Using MACE-MPA-0 in MACE 0.3.16, we calculate the lattice parameter a of GeSe (rock salt) at several values of the pressure until it reaches 5.5962 Å, within 0.0080 Å. Here the available settings are 0, 1.5, 3, 4.5 and 6 GPa, and results exist for no others.

The search opens with a run at 1.5 GPa, which gives 5.6184 Å. As the value we have is too high, we use the fact that pressure usually shortens the lattice parameters to decide where to go next. This points to 4.5 GPa, for which the calculation gives 5.5404 Å. A linear estimate based on the last two runs gives about 2.4 GPa. The nearest possible setting, 3 GPa, yields 5.5780 Å. Although 5.5962 Å falls between the results for the neighbouring settings 1.5 GPa and 3 GPa, neither of them comes within the tolerance, so the search ends without a match. Of the two, 3 GPa comes closest with 5.5780 Å, and interpolating linearly between them puts the target near 2.3 GPa.